Target band gap among crystals that contain oxygen

Target: band gap of 3.0 eV (tolerance 0.2 eV). Candidates: 12 crystals that contain oxygen. Method: mBJ, VASP, one candidate per run. All structures had been relaxed beforehand using PBE.

Known values of mean atomic mass for all candidates:

```
candidate          mean atomic mass (u)
RbHg2BO3F2 (R32)                     65
Ga2O3 (P-3m1)                        37
HfTiO4 (Pmn2_1)                      48
CsAsH2O4 (P2_1/m)                    34
CO2 (P6_222)                         15
SiSn2CO8 (C2)                        34
Mg2ZnO3 (Cmc2_1)                     27
CdTiO3 (R-3)                         42
SiO2 (I-42d)                         20
LaLuMgO4 (I4mm)                      57
KYO2 (R-3m)                          40
AlGaCu2O4 (P-3m1)                    36
```

For crystals that contain oxygen, earlier results indicate that the band gap is mostly smaller where the mean atomic mass is higher. Candidates are selected accordingly.

KYO2 is calculated first. Result: 5.7 eV. Since the value is above the target, RbHg2BO3F2 is chosen for its higher mean atomic mass (65 u). Result: 3.0 eV. Search complete: this crystal meets 3.0 eV.